**Searching crystals that contain tin for a given formation energy**

Which of these 9 crystals that contain tin has a formation energy of -2.9689 eV/atom, within 0.1000 eV/atom? Each candidate is calculated in turn, with PBEsol in VASP 6.6.1.

From earlier calculations, the volume per atom is known for every candidate. It is listed below.

| candidate | volume per atom (Å³) |
|---|---|
| KSnF3 (cubic perovskite) | 20.085 |
| Sr2HfSnO6 (Fm-3m) | 13.561 |
| InCo4Sn2Sb (I4/mmm) | 16.637 |
| K2Mg5Sn3 (I4/mmm) | 28.361 |
| ZnCuAgSnSe4 (C2) | 24.150 |
| Ge2SnPb2C (P3m1) | 24.614 |
| TiPt2SnS8 (C2/m) | 20.388 |
| Y2MgSnO6 (P4/mmm) | 12.037 |
| ZrHf2SnO8 (C2/m) | 10.742 |

Earlier results for crystals that contain tin show a trend. Those with a larger volume per atom mostly have a higher formation energy. This guides the choice.

First candidate: KSnF3, giving -2.3903 eV/atom. The last result is too high. So a crystal with a smaller volume per atom is next: Sr2HfSnO6, with 13.561 Å³. It gives -2.9130 eV/atom. The tolerance is met, so this is the crystal we wanted.